### Biaxial strain in the (001) plane as a control on the strain normal to the plane of Sr2HfSnO6 (I4/m)

We want the strain normal to the plane of Sr2HfSnO6 (I4/m) at 2.166 %, within 0.200 %. Calculations with PET-OMat-S in UPET tell us which biaxial strain in the (001) plane achieves this. Here the calculation accepts only a few settings, namely -3, -1.5, +1.5 and +3 %.

At +1.5 %, our first run yields −0.871 %. The value so far is too low. Since a crystal that is stretched in a plane usually gets thinner across it, we move to −1.5 %, which gives 0.972 %.

A linear estimate from the last two runs points to about −3.4 %. We run at −3 %, the closest setting we have, and get 2.049 %. We are now within the tolerance, so no further run is needed. The search takes three runs in total.